Among 10 crystals of space group I4mm, the aim is a formation energy of -1.60 eV/atom within 0.06 eV/atom. Candidates are calculated one after another with MACE-MPA-0 in MACE. Earlier calculations give the following values of mean nearest-neighbour distance for the candidates.

| candidate | mean nearest-neighbour distance (Å) |
|---|---|
| BaSrCa2Sb2O | 2.84 |
| TaNbS5 | 2.34 |
| In4Tl4I3Br4Cl | 3.31 |
| ZrTi3CrN5 | 2.07 |
| TaSbS5 | 2.40 |
| HfZn3SnO7 | 2.00 |
| LuVHg | 2.98 |
| GePb3O4 | 2.19 |
| ZrTiPb2O6 | 2.06 |
| SrZnOsO4 | 2.02 |

In earlier results for crystals of space group I4mm, those with a larger mean nearest-neighbour distance were mostly the ones with a higher formation energy. This is used to pick the next candidate. Starting with TaSbS5, the calculation gives -0.11 eV/atom. This is too high, so a crystal with a smaller mean nearest-neighbour distance comes next: HfZn3SnO7, whose mean nearest-neighbour distance is 2.00 Å. It gives -1.63 eV/atom. Since the result falls within the tolerance of the target, this crystal is the answer and the search ends.